Looking through crystals that contain cobalt for a target density of states near the Fermi level

Using PBE in GPAW 26.7.0, we search 13 crystals that contain cobalt for one with a density of states near the Fermi level of 0.322 states/eV per atom, allowing a deviation of 0.040 states/eV per atom. Candidates are calculated one at a time. The mean nearest-neighbour distance of each candidate is known from earlier calculations and is listed below.

<table>
<tr><th>candidate</th><th>structure</th><th>mean nearest-neighbour distance (Å)</th></tr>
<tr><td>CoNiCuMo</td><td>I-4m2</td><td>2.539</td></tr>
<tr><td>CoCu2</td><td>I4/mmm</td><td>2.497</td></tr>
<tr><td>MnCo2Si</td><td>Heusler</td><td>2.442</td></tr>
<tr><td>TiFeCoNi</td><td>P4mm</td><td>2.480</td></tr>
<tr><td>Co2AgSn</td><td>Heusler</td><td>2.672</td></tr>
<tr><td>Fe3Co2Pt</td><td>P4/mmm</td><td>2.500</td></tr>
<tr><td>CoCuPt2</td><td>P-6m2</td><td>2.653</td></tr>
<tr><td>CoNi3Si2Ge2</td><td>Pm</td><td>2.310</td></tr>
<tr><td>MnFeCoPt</td><td>Amm2</td><td>2.532</td></tr>
<tr><td>CoIr</td><td>R-3m</td><td>2.606</td></tr>
<tr><td>HfFeCo3Ni3</td><td>P4mm</td><td>2.509</td></tr>
<tr><td>LaCo2As2</td><td>I4/mmm</td><td>2.525</td></tr>
<tr><td>Ti2Co3Mo3</td><td>Amm2</td><td>2.543</td></tr>
</table>

We can narrow the search with a trend seen in earlier results for crystals that contain cobalt: those with a larger mean nearest-neighbour distance mostly also have a higher density of states near the Fermi level.

A first calculation for Fe3Co2Pt gives 0.710 states/eV per atom. Too high. The next choice is MnCo2Si, with a smaller mean nearest-neighbour distance of 2.442 Å, and it yields 0.316 states/eV per atom. That is close enough to 0.322 states/eV per atom, and the search among the crystals is complete.